# Picking out a crystal with the right Debye temperature from crystals that contain hafnium

Among 10 crystals that contain hafnium, we look for one whose Debye temperature comes to 317 K, allowing 10 K either way. We calculate the Debye temperature with r2SCAN in VASP 6.6.1, one crystal at a time.

For each candidate, the volume per atom is already known from earlier calculations. The table that follows lists them.

| candidate | structure | volume per atom (Å³) |
|---|---|---|
| Hf4C3N | Pm-3m | 12.189 |
| HfPN3 | Amm2 | 14.143 |
| HfSi2 | Cmcm | 16.176 |
| HfSe | NiAs type | 19.097 |
| Hf2SiGeO8 | I-4m2 | 11.109 |
| HfAs | rock salt | 19.591 |
| Zr3HfN4 | Pm-3m | 11.919 |
| HfSnO4 | P-42_1m | 12.302 |
| SrHfO3 | cubic perovskite | 13.838 |
| HfIr | P4/mmm | 17.194 |

Earlier results for crystals that contain hafnium show that those with a larger volume per atom mostly have a lower Debye temperature. We can use this to guide our choice among the candidates.

1. The first candidate is Hf4C3N. Its Debye temperature comes out as 572 K.
2. To bring the value down, a crystal with a larger volume per atom is needed. HfSe, with a volume per atom of 19.097 Å³, gives 346 K.
3. The result is above the target. Moving to a larger volume per atom leads to HfAs, whose volume per atom is 19.591 Å³. The calculation gives 312 K.

This matches the target of 317 K, so this crystal is the one we were looking for. The search took three runs.